This entry searches 10 crystals of two elements for a density of 3.2 g/cm³ within 0.2 g/cm³. Each candidate is calculated in turn with PBEsol in GPAW 26.7.0. Each candidate with its known mean atomic mass:

```
candidate  structure  mean atomic mass (u)
SiSb         WC type                 74.92
ZrAg          P4/nmm                 99.55
Ti2C            R-3m                 35.91
SrCl2       fluorite                 52.84
AlN         wurtzite                 20.49
NbRu            R-3m                 96.99
LaZn5         P6/mmm                 77.63
NbN            P-62m                 53.46
AlMo            P2/m                 61.47
BaF2            Pnma                 58.44
```

In earlier results for crystals of two elements, those whose mean atomic mass is higher mostly have a higher density. The selection follows this rule, restricted to crystals of two elements.

The search begins with SiSb, whose density comes out at 5.9 g/cm³. Too high: the search moves to a lower mean atomic mass, choosing SrCl2 (52.84 u). The result is 3.2 g/cm³. This matches the target of 3.2 g/cm³ within the tolerance, so the crystal is the one looked for.